Target density in crystals that contain scandium

Task: find which of 9 crystals that contain scandium has a density of 5.8 g/cm³, within 0.1 g/cm³. Density calculated one candidate at a time with MACE-MPA-0 in MACE. Candidates with their known mean atomic mass:

| candidate | structure | mean atomic mass (u) |
|---|---|---|
| ScAl2B3N6 | P31m | 18 |
| YScGa2N4 | Cmmm | 41 |
| LiScPb2O6 | P-31m | 56 |
| Y2Sc2AlInSb6 | P2/m | 95 |
| LaLuScAlO6 | R3 | 48 |
| KScZr2O6 | Pmm2 | 36 |
| ScAlN2 | Pna2_1 | 25 |
| Ca2ScRuO6 | Fm-3m | 32 |
| ScNb | P-6m2 | 69 |

Among crystals that contain scandium, those with a higher mean atomic mass have mostly had a higher density in earlier results, so the search uses mean atomic mass as a guide. Began with LaLuScAlO6, which gives 6.2 g/cm³. Too high, so the search moves to a lower mean atomic mass. YScGa2N4, with 41 u, gives 5.8 g/cm³. This crystal fits. No further candidates checked.